Tuning the effective hole mass of Mg6ZnO7 (R-3m) by strain along [11-20] under uniaxial stress

This entry determines the strain along [11-20] under uniaxial stress at which the effective hole mass of Mg6ZnO7 (R-3m) reaches 1.649 mₑ, within 0.006 mₑ, using r2SCAN calculations in VASP. The data cover the settings -1, 0, +1 and +2 % and no others.

The search begins at 0 %, with a result of 1.633 mₑ. Too low, and with only one point the trend is unknown. A run at +1 % gives 1.651 mₑ.

The search is complete after two runs, since the result lies within the tolerance. By interpolation, the setting for exactly 1.649 mₑ is about +0.89 %.